**The minimum direct gap of Li2Se (antifluorite) as a function of thickness of a film with (111) faces**

We search for the thickness of a film with (111) faces that brings the minimum direct gap of Li2Se (antifluorite) to 3.18 eV, with a tolerance of 0.01 eV. Each run uses PBE+D3 in Quantum ESPRESSO 7.5. The choice of settings is limited to 3.4, 6.9, 10.3 and 13.7 Å.

Starting at 10.3 Å gives 3.23 eV. Too high, but a single point does not tell the direction. The second run, at 13.7 Å, gives 3.26 eV.

Since the last change led away from the target, we try 6.9 Å instead and obtain 3.19 eV. This falls within the tolerance. The search is complete after three runs.

Below, the runs described above are listed in the order they were made.

| thickness (Å) | minimum direct gap (eV) |
|---|---|
| 10.3 | 3.23 |
| 13.7 | 3.26 |
| 6.9 | 3.19 |